Among 14 crystals that contain iridium, one is sought whose Grüneisen parameter lies within 0.040 of 1.843. Each candidate is calculated in turn with PET-OMAD-S in UPET. The candidates and their shear modulus, as obtained in earlier calculations, are set out below.

```
candidate,shear modulus (GPa)
Y4CuIr3 (Im-3m),36
Sc3AlIr4 (Im-3m),84
Pd3Ir (Cu3Au type),94
V3Ir (Pm-3n),111
IrRu2 (CdI2 type),233
AgIr3 (P4/mmm),130
NiIr3 (P-6m2),153
ScIr (CsCl type),64
IrSbSe (P2_13),77
Y3Ag2Ir (P-3m1),35
AlIr (CsCl type),114
PdIr3 (Cu3Au type),164
Al3NiIrRu (P4mm),107
TiIr3 (Cu3Au type),182
```

Among crystals that contain iridium, earlier calculations indicate that a higher shear modulus usually goes with a larger Grüneisen parameter, and the search is guided accordingly. The search starts with Y3Ag2Ir, which gives 1.770. Since the value lies below the target, Y4CuIr3 is chosen for its higher shear modulus of 36 GPa. Its result is 1.760. For Y4CuIr3 the value moved in the wrong direction. The shear modulus is thus not the only factor, and further candidates are calculated. Since the value lies below the target, ScIr is chosen for its higher shear modulus of 64 GPa. Its result is 1.770. The result falls short of the target. The next candidate therefore has a higher shear modulus: IrSbSe (77 GPa), which gives 1.370. Against the rule of thumb, IrSbSe lies further from the target than before. The shear modulus evidently does not decide the matter alone, and the search goes on. Since the value lies below the target, AlIr is chosen for its higher shear modulus of 114 GPa. Its result is 2.066. A straight line through the last two results puts the target at a shear modulus of about 102 GPa. Of the remaining candidates, Al3NiIrRu (107 GPa) comes nearest, and it gives 1.857. The crystal sought has thus been found, and the search is complete.